The aim is to find, among 12 crystals with the bcc structure, a crystal whose elastic constant C44 is 23.5 GPa, to within 1.0 GPa. Candidates are calculated one after the other using SevenNet-0 in SevenNet.

The table below lists the mean nearest-neighbour distance of each candidate, taken from earlier calculations.

```
candidate  mean nearest-neighbour distance (Å)
Sb                                        3.28
Bi                                        3.46
Ti                                        2.82
Mg                                        3.09
Mn                                        2.43
Ag                                        2.87
W                                         2.76
Ta                                        2.88
Ca                                        3.78
Au                                        2.87
Li                                        2.97
Sc                                        3.18
```

Earlier results for crystals with the bcc structure show that those with a larger mean nearest-neighbour distance mostly have a lower elastic constant C44, which helps guide the choice.

First up is Ca, with a result of 11.9 GPa.

That is below the target. Next comes Bi, with a smaller mean nearest-neighbour distance of 3.46 Å, and it gives 9.8 GPa.

The result for Bi moved away from the target, against the rule of thumb, so the mean nearest-neighbour distance is not all that counts. The search goes on. Since the result is below the target, a crystal with a smaller mean nearest-neighbour distance comes next. Sc, at 3.18 Å, gives 12.4 GPa.

To bring the value up, a crystal with a smaller mean nearest-neighbour distance is needed. Li, with a mean nearest-neighbour distance of 2.97 Å, gives 9.6 GPa.

Li breaks the rule of thumb, moving away from the target. So the mean nearest-neighbour distance is only a rough guide, and the search goes on from here. Since the result is below the target, a crystal with a smaller mean nearest-neighbour distance comes next. W, at 2.76 Å, gives 22.8 GPa.

This crystal is within the tolerance, and the search is complete.